For AlN (wurtzite), the aim is a minimum direct gap of 4.11 eV within 0.01 eV. The pressure is varied, and each setting is calculated with PBEsol in Quantum ESPRESSO 7.5. The available settings for this search are 0, 2, 4 and 8 GPa, so the answer has to be taken from these alone.

A first calculation at 8 GPa gives a value of 4.41 eV. With the first run at the extreme setting and its value too high, there is no room to move outward. The search proceeds with 4 GPa and obtains 4.27 eV. From a straight line through the latest two values, the target falls at roughly -0.6 GPa. Running the nearest setting, 0 GPa, gives 4.11 eV. The search is therefore complete after three runs.

The runs are gathered below in the order they were performed.

```
pressure (GPa),minimum direct gap (eV)
8,4.41
4,4.27
0,4.11
```